Determining the share of N replaced by S needed for a given lattice parameter c of InN (wurtzite)

Our question concerns InN (wurtzite): for which share of N replaced by S is its lattice parameter c equal to 5.728 Å, within a tolerance of 0.009 Å? We answer it by calculation, using the unnamed plane-wave code with r2SCAN. It should be kept in mind that runs are possible at 0, 4.17, 6.25 and 12.5 % and at no other settings.

Our starting point is 4.17 %, which gives 5.779 Å. Because the value is too high and one run gives no sense of direction, we make a second run, at 6.25 %. This gives 5.810 Å. The last two runs define a straight line, which crosses the target at approximately 0.7 %. At the nearest available setting, 0 %, we obtain 5.722 Å. The result meets the target of 5.728 Å within the tolerance, and no further runs are needed.